Finding the biaxial strain in the (0001) plane at which AlInO3 (R3m) reaches a set strain normal to the plane

At which biaxial strain in the (0001) plane does the strain normal to the plane of AlInO3 (R3m) reach 0.991 %, within 0.200 %? We answer this with PBE calculations in VASP. We can only run the calculations at -2.4, -1.2, +1.2 and +2.4 %.

At −2.4 %, the first result is 1.895 %. So far the result is too high. We know that a crystal that is stretched in a plane usually gets thinner across it, so the next run uses +1.2 %. It gives −0.972 %. A straight line through the last two runs reaches the target at about −1.3 %. The nearest available setting is −1.2 %, which gives 0.972 %. That is within the tolerance, and the search ends after three runs.